### Finding a crystal with a chosen product of resistivity and mean free path among crystals that contain platinum

PBEsol calculations in GPAW 26.7.0, one candidate at a time, are used to find which of 12 crystals that contain platinum has a product of resistivity and mean free path of 10.973 ×10⁻¹⁶ Ω m² to within 0.200 ×10⁻¹⁶ Ω m².

Each candidate's Fermi velocity is already known from earlier calculations, as listed below.

```json
[
  {"candidate": "Li2Pt (P6/mmm)", "mean Fermi velocity (×10⁵ m/s)": 8.1},
  {"candidate": "VPt2 (Immm)", "mean Fermi velocity (×10⁵ m/s)": 4.7},
  {"candidate": "PtIrGe (half-Heusler)", "mean Fermi velocity (×10⁵ m/s)": 9.7},
  {"candidate": "Al2CuPt (P3m1)", "mean Fermi velocity (×10⁵ m/s)": 6.9},
  {"candidate": "CuPt3 (I4/mmm)", "mean Fermi velocity (×10⁵ m/s)": 2.6},
  {"candidate": "Al2PtW (P4/mmm)", "mean Fermi velocity (×10⁵ m/s)": 6.3},
  {"candidate": "Au3Pt (Cu3Au type)", "mean Fermi velocity (×10⁵ m/s)": 6.7},
  {"candidate": "NiCu2Pt (P4/mmm)", "mean Fermi velocity (×10⁵ m/s)": 2.7},
  {"candidate": "LiGa2Pt (Heusler)", "mean Fermi velocity (×10⁵ m/s)": 10.8},
  {"candidate": "Pt2Si (I4/mmm)", "mean Fermi velocity (×10⁵ m/s)": 10.6},
  {"candidate": "PtRhRu2 (P4mm)", "mean Fermi velocity (×10⁵ m/s)": 4.9},
  {"candidate": "AuPt3 (Cu3Au type)", "mean Fermi velocity (×10⁵ m/s)": 4.0}
]
```

In earlier results for crystals that contain platinum, Fermi velocity and product of resistivity and mean free path mostly rise together: a higher Fermi velocity goes with a larger product of resistivity and mean free path. The next candidate is chosen on that basis.

PtIrGe is calculated first and gives 9.756 ×10⁻¹⁶ Ω m².

The result is too low. Moving to a higher Fermi velocity, LiGa2Pt at 10.8 ×10⁵ m/s gives 11.086 ×10⁻¹⁶ Ω m².

This crystal matches the target within the tolerance, which ends the search after two runs.